The task is to find a strain along [0001] under uniaxial stress for TiNbN2 (P-6m2). At that strain along [0001] under uniaxial stress, the density should be 7.020 g/cm³, within 0.006 g/cm³. Calculations with PET-OMAD-S in UPET 0.3.1 answer this. The settings at which a calculation may be performed are restricted to 0, +1, +2 and +3 %.

Start at 0 %. The result is 7.101 g/cm³.
So far the result was too high. It is known that stretching a crystal usually lowers its density. That pointed to +1 % as the next setting. The run gave 7.062 g/cm³.
The last two runs give a straight line. That line hits the target at roughly +2.1 %. So the next run is at +2 %. It yields 7.022 g/cm³.
This meets the target. The setting is +2 %, and the value is 7.022 g/cm³.